## Dependence of the density of Pd (fcc) on share of Pd replaced by Ir

Calculations with PET-OMAD-S in UPET are used to identify the share of Pd replaced by Ir that brings the density of Pd (fcc) to 20.13 g/cm³, within 0.50 g/cm³. For this purpose, computations are limited to the values 0, 25, 50, 75 and 100 %.

The search begins at 0 %, where the result is 12.16 g/cm³.

At the limit of the range the value obtained was lower than required. The search therefore moves inward to 50 %, for which the calculation gives 17.47 g/cm³.

The last two runs, joined by a straight line, indicate the target at roughly 75 %. The closest setting that can be used is 75 %, where the result is 20.08 g/cm³.

This agrees with the target within the tolerance, so no further calculation is required.

The table that follows lists each run in the order in which it was made.

```
share replaced (%)  density (g/cm³)
0                             12.16
50                            17.47
75                            20.08
```